**Finding the thickness of a film with (11-20) faces that gives ZnSiCS (R3m) a target mean nearest-neighbour distance**

To find the thickness of a film with (11-20) faces that brings the mean nearest-neighbour distance of ZnSiCS (R3m) to 1.948 Å (within 0.001 Å), I ran a series of PBEsol calculations with GPAW. You can't pick an arbitrary value here. Runs are possible only at 4.9, 6.6, 8.2 and 9.9 Å.

A first calculation at 9.9 Å comes out at 1.976 Å. Too high on the first try, and that try was already at one end of the range. So the remaining candidates all lie on one side, and the next run uses 6.6 Å, giving 1.951 Å.

The direction was right, but the change was too small. Going further, to 4.9 Å, gives 1.948 Å. The result is within the tolerance around the target, which ends the search after three runs.

For reference, here are all the runs described above, in the order they were made:

| thickness (Å) | mean nearest-neighbour distance (Å) |
|---|---|
| 9.9 | 1.976 |
| 6.6 | 1.951 |
| 4.9 | 1.948 |